Sought: a crystal, out of 8 crystals that contain titanium, whose formation energy is within 0.100 eV/atom of -2.074 eV/atom. Method: PBEsol. Program: Quantum ESPRESSO. One candidate per run.

Known mean atomic mass of the candidates:

| candidate | structure | mean atomic mass (u) |
|---|---|---|
| TiAlW | P-6m2 | 86 |
| HfTiNb2O8 | Cmm2 | 45 |
| TiSn3O8 | P3m1 | 44 |
| TiVMo2Si4 | Pmm2 | 50 |
| Ti2SnPb3O9 | Pmm2 | 65 |
| ZrHf2TiSi4 | Pm | 76 |
| TiCuAgRu | P4mm | 80 |
| ZrTiO4 | I4_1/amd | 34 |

In earlier results for crystals that contain titanium, mean atomic mass and formation energy mostly rise together, with a higher mean atomic mass corresponding to a higher formation energy. Candidates are chosen accordingly. The first candidate is ZrHf2TiSi4. Its formation energy comes out as -0.903 eV/atom. The value is above the target. The next candidate, Ti2SnPb3O9, has a lower mean atomic mass (65 u) and gives -2.084 eV/atom. With a deviation from -2.074 eV/atom inside the tolerance, this crystal is the one sought.